Calculations with PET-MAD-S 1.6 in UPET are used to find the biaxial strain in the (001) plane at which the volume per atom of HfTi3Si8 (C222) equals 14.596 Å³ within 0.050 Å³. Runs are restricted to -1, 0, +1 and +2 %, and the search is confined to these settings.

Starting at 0 %, the result is 14.465 Å³.
It is known that stretching a crystal usually gives it more volume. Because the current value is too low, the next run used +2 % and obtained 14.927 Å³.
A linear estimate puts the target at roughly +0.6 %, so the next run is at +1 %, the closest setting. It gives 14.695 Å³.
The search ends without a match. The target of 14.596 Å³ lies between the results for 0 % and +1 %, which are adjacent settings, yet both miss the tolerance. Of the two, +1 % comes closest with 14.695 Å³. Linear interpolation puts the target near +0.6 %.

Each run mentioned above appears in the table below, listed in the order it was made.

| strain (%) | volume per atom (Å³) |
|---|---|
| 0 | 14.465 |
| 2 | 14.927 |
| 1 | 14.695 |